At what pressure does the lattice parameter a of BaTiO3 (cubic perovskite) reach 3.9069 Å, within 0.0050 Å? This is determined by calculations with r2SCAN in GPAW 26.7.0. Only the settings 0, 4, 8, 12 and 16 GPa are available for runs.

A first run is made at 0 GPa. It gives 4.0055 Å.

The value obtained is too high. Physically, pressure usually shortens the lattice parameters. The search accordingly proceeds to 4 GPa, with a result of 3.9774 Å.

Going further in the same direction, to 8 GPa, gives 3.9518 Å.

The last two runs, joined by a straight line, point to about 15.0 GPa. At 16 GPa, the nearest setting available, the result is 3.9066 Å.

This agrees with the target of 3.9069 Å within the tolerance. The search stops.

The table below records each run in the order performed.

| pressure (GPa) | a (Å) |
|---|---|
| 0 | 4.0055 |
| 4 | 3.9774 |
| 8 | 3.9518 |
| 16 | 3.9066 |